Let's find the share of P replaced by Sb at which the lattice parameter a of Ga5AsP4 (I-4) hits 9.08 Å, within 0.04 Å. We use UPET 0.3.1 with PET-OMat-S+D3(BJ) for each run. The settings we can run are 0, 25, 50, 75 and 100 %, and those are the only ones available to us.

A first run at 0 % gives 8.68 Å.

Starting at the edge of the available settings gave a value below what we want. Nothing lies past that edge, so the search can only continue inward, with 50 %. That run gives 9.10 Å. That is within the tolerance, and the search stops after two runs.